Screening of films with (001) faces by ionisation energy

To find an ionisation energy of 4.458 eV within 0.100 eV among 11 films with (001) faces, the candidates are calculated one by one with PBEsol in GPAW.

For each candidate, the mean nearest-neighbour distance is known from earlier calculations and is given below.

| candidate | crystal structure | film | mean nearest-neighbour distance (Å) |
|---|---|---|---|
| SrWO4(001) | I4_1/a | 11.8 Å | 1.91 |
| ZrSiO4(001) | I4_1/a | 7.8 Å | 1.74 |
| ZrGeO4(001) | I4_1/a | 10.5 Å | 1.84 |
| SnO2(001) | Pbcn | 10.5 Å | 2.02 |
| HfO2(001) | P2_1/c | 10.3 Å | 2.02 |
| TeO2(001) | P4_32_12 | 7.4 Å | 1.89 |
| NaCl(001) | rock salt | 14.0 Å | 2.78 |
| NaAgCl2(001) | – | 11 Å, Na at the surface | 2.72 |
| PbSe(001) | rock salt | 15.5 Å | 2.93 |
| CsReO4(001) | I4_1/amd | 14.7 Å | 1.95 |
| TiGeO4(001) | P2_1/c | 7.4 Å | 1.85 |

For films with (001) faces, earlier results indicate that the mean nearest-neighbour distance and the ionisation energy mostly move in opposite directions: a larger mean nearest-neighbour distance tends to accompany a smaller value of ionisation energy. The choice of candidates follows this.

The calculation for TiGeO4(001), taken first, yields 6.679 eV.

The result lies above the target. The search therefore moves to NaAgCl2(001), whose mean nearest-neighbour distance is larger at 2.72 Å, and obtains 4.610 eV.

From a linear estimate, the target corresponds to a mean nearest-neighbour distance of about 2.78 Å. The search continues with NaCl(001), whose mean nearest-neighbour distance of 2.78 Å is nearest, and obtains 6.700 eV.

Contrary to the rule of thumb, NaCl(001) lies further from the target than the previous candidate. Other factors besides the mean nearest-neighbour distance evidently matter, and the search goes on. Because the result is too high, PbSe(001) is calculated next. Its mean nearest-neighbour distance of 2.93 Å is larger, and it yields 4.417 eV.

PbSe(001) meets the target with 4.417 eV, after four runs.